The task is to find which of 13 crystals that contain copper has a Debye temperature of 430.03 K, within 10.00 K. Single-candidate runs with PBEsol in VASP are used.

For each candidate, the volume per atom from earlier calculations is as follows.

\begin{tabular}{lr}
\hline
candidate & volume per atom (Å³) \\
\hline
YAl2Cu3O6 (C2/m) & 11.451 \\
Ga3CuP2Te2 (P-4m2) & 23.255 \\
Mg2Cu (antifluorite) & 20.024 \\
CuScO2 (P6\_3/mmc) & 12.607 \\
LuCu2Si2 (I4/mmm) & 14.820 \\
InCuAg2 (P3m1) & 16.901 \\
Cu3AuO2 (R-3m) & 13.727 \\
CuRh3 (Cu3Au type) & 13.107 \\
CoCu (NiAs type) & 10.870 \\
Al4CuW (I4/mmm) & 17.494 \\
Cu3AgI4 (P-43m) & 27.935 \\
AlCuAgPt (Pmmm) & 14.181 \\
CuSbS2 (P3m1) & 19.994 \\
\hline
\end{tabular}

Earlier results for crystals that contain copper show that those with a larger volume per atom mostly have a lower Debye temperature. This guides the choice of candidates.

The first candidate is AlCuAgPt. Its Debye temperature comes out as 290.24 K. The result is too low. CoCu, with a smaller volume per atom of 10.870 Å³, follows and gives 426.49 K. This crystal satisfies the tolerance for the target value 430.03 K, which ends the search after two runs.